Selecting from crystals of space group R3m by transverse speed of sound

Which of 10 crystals of space group R3m has a transverse speed of sound of 2.43 km/s, to within 0.05 km/s? To answer this, the transverse speed of sound is calculated for one candidate at a time, with MACE-MPA-0 in MACE.

Each candidate's mean nearest-neighbour distance, known from earlier work of this kind, is given in the table that follows.

| candidate | mean nearest-neighbour distance (Å) |
|---|---|
| Ga5P4N | 2.2559 |
| GaBiSbAs | 2.9025 |
| Si5Sn3 | 2.4599 |
| NiCu2Pt | 2.5564 |
| Al4Bi3AsO12 | 1.9218 |
| Cd2Hg2SeS3 | 2.5956 |
| Si4Ge7Sn3 | 2.4742 |
| HfTaVC2 | 2.1667 |
| Li4ZnAg2Sn | 2.7534 |
| Cd2Pb3SeS4 | 2.8680 |

For crystals of space group R3m, previous results indicate that the transverse speed of sound is mostly lower where the mean nearest-neighbour distance is larger. The search makes use of this when choosing the next crystal. For the first candidate, GaBiSbAs, the transverse speed of sound comes out at 1.32 km/s. As the result lies below the target, the next choice is Ga5P4N, with a smaller mean nearest-neighbour distance of 2.2559 Å. It gives 3.03 km/s. Assuming a straight line through the last two results gives an estimated mean nearest-neighbour distance of 2.4828 Å. Of the candidates still open, Si4Ge7Sn3, with 2.4742 Å, is closest. It gives 2.44 km/s. The result fits the target, so this is the crystal in question. In all, three runs were made.